For CdSe (wurtzite), the share of Cd replaced by Hg that gives a mean nearest-neighbour distance of 2.6391 Å, within 0.0010 Å, is sought with PBEsol calculations in the unnamed code. The search is limited to runs at 0, 25, 50, 75 and 100 %.

At 100 %, the result is 2.6533 Å. The first run used the extreme setting and gave a value that is too high, so only settings on one side remain. The next is 75 %, which gives 2.6457 Å.

The last two runs, joined by a straight line, point to about 53 %. 50 % is the closest available and gives 2.6395 Å. That meets the target of 2.6391 Å within tolerance. The search stops here, after three runs.